For LaB6 (Pm-3m), the question is which strain along [001] under uniaxial stress gives a transverse strain of 0.08 %, to within 0.01 %. It is answered with r2SCAN calculations in GPAW 26.7.0. No settings other than -1.5, -0.75, +0.75 and +1.5 % are available for calculation.

Starting at +0.75 % gives -0.03 %. Current value: too low. As a crystal that is stretched in one direction usually shrinks across it, the search turns to -0.75 %, which returns 0.04 %. From the last two runs, a linear estimate places the target at roughly -1.61 %. The run at -1.5 %, the nearest setting, yields 0.08 %. That is close enough to 0.08 %, and the search finishes here.